### Search among films with (110) faces that contain antimony for a specified surface energy

From a set of 9 films with (110) faces that contain antimony, a crystal with a surface energy of 0.593 J/m² (tolerance 0.030 J/m²) is sought. The calculations are carried out with PBE in the unnamed code, for one candidate at a time. The table below shows the mean nearest-neighbour distance of each candidate, as obtained in earlier calculations.

| candidate | crystal structure | film | mean nearest-neighbour distance (Å) |
|---|---|---|---|
| LaSb2(110) | Cmce | 4.5 Å | 3.015 |
| NbRuSb(110) | half-Heusler | 6.6 Å | 2.599 |
| Sb4Te3Se3(110) | C2/m | 7.0 Å | 2.706 |
| BaSrPt2Sb6(110) | Amm2 | 8.0 Å | 2.813 |
| ZnCdSb4(110) | F222 | 6.9 Å | 2.752 |
| YPtSb(110) | half-Heusler | 11.5 Å | 2.789 |
| Li2PtSb(110) | F-43m | 9.0 Å | 2.634 |
| InSb(110) | zinc blende | 14.1 Å | 2.860 |
| GaSb(110) | zinc blende | 8.8 Å | 2.677 |

Among films with (110) faces that contain antimony, earlier results indicate that a larger mean nearest-neighbour distance mostly goes with a lower surface energy. The choice of candidates follows this trend. The initial calculation, for InSb(110), returns 0.351 J/m². Too low. The search turns to BaSrPt2Sb6(110), whose mean nearest-neighbour distance of 2.813 Å is smaller, and finds 0.298 J/m². The result for BaSrPt2Sb6(110) runs against the expected trend, moving away from the target. The mean nearest-neighbour distance therefore offers only partial guidance, and the search continues. With the value too low, ZnCdSb4(110) is chosen next for its smaller mean nearest-neighbour distance of 2.752 Å. The calculation returns 0.407 J/m². From the last two results, a linear estimate suggests a mean nearest-neighbour distance of about 2.648 Å. The nearest candidate still available is Li2PtSb(110), with a mean nearest-neighbour distance of 2.634 Å. It returns 0.592 J/m². This lies within the tolerance around the target of 0.593 J/m², so this crystal is the one sought. The search required four runs.